## Finding a target mean nearest-neighbour distance among crystals of space group Cm

Here we search 11 crystals of space group Cm for a mean nearest-neighbour distance of 1.81 Å, allowing 0.03 Å. The calculations use PET-OMat-S in UPET 0.3.1 and treat one candidate at a time. We already know the mean atomic mass of each crystal, and the table gives these values.

\begin{tabular}{lr}
\hline
candidate & mean atomic mass (u) \\
\hline
Al2GaInO6 & 33.5 \\
NbVAs4 & 73.9 \\
Al2GaIn3As3P3 & 65.5 \\
Al5Ga6InSb9As3 & 82.9 \\
TaWN2 & 98.2 \\
Ge5C3 & 49.9 \\
Si3Pb2C5 & 55.9 \\
Cd4TeSe3 & 101.8 \\
ZrCr4Mo3N8 & 43.7 \\
Al3GaInBN6 & 30.0 \\
Zn5CdS6 & 52.6 \\
\hline
\end{tabular}

To choose among the candidates, we use a trend seen in earlier results for crystals of space group Cm: those with a higher mean atomic mass mostly show a larger mean nearest-neighbour distance.

The first candidate is Ge5C3, and its mean nearest-neighbour distance comes out as 1.92 Å. The result is above the target. We therefore choose a candidate with a lower mean atomic mass, namely ZrCr4Mo3N8 at 43.7 u, and obtain 2.07 Å. The calculation for ZrCr4Mo3N8 moved away from the target. This shows that the mean atomic mass is not the only thing that counts, and we continue. Since the value is too high, the next candidate should have a lower mean atomic mass. We take Al3GaInBN6, with 30.0 u, which gives 1.81 Å. This crystal is the one we were looking for, so the search ends here.